# Finding the biaxial strain in the (001) plane that gives LiBiS2 (P4/mmm) a chosen volume per atom

This section searches for the biaxial strain in the (001) plane that brings the volume per atom of LiBiS2 (P4/mmm) to 22.45 Å³, to within 0.04 Å³, using CHGNet 0.3.0 calculations in the chgnet package. Runs are possible at 0, +0.75, +1.5 and +2.25 %, and not at any setting in between.

The first run, at 0 %, gives 22.15 Å³.

It is known that stretching a crystal usually gives it more volume. As the value obtained so far is too low, the search moves to +0.75 %, and the result there is 22.43 Å³. The result lies within the tolerance, and the search stops here.